We look for the pressure that gives LiZnAs (half-Heusler) a minimum direct gap of 1.010 eV, to within 0.020 eV. Each run is a PBEsol calculation in VASP 6.6.1. Only a limited set of settings is available. It consists of 0, 1.5, 3, 4.5 and 6 GPa.

First try: 0 GPa. This gives 0.676 eV. At the end of the range, the first run gave a value that is too low. That leaves settings on one side only. Next is 3 GPa, which gives 0.905 eV. By a straight line through the last two points, the target lies at about 4.4 GPa. The run at 4.5 GPa, the nearest setting, gives 1.008 eV. Close enough. The target of 1.010 eV is reached, and the search ends after three runs.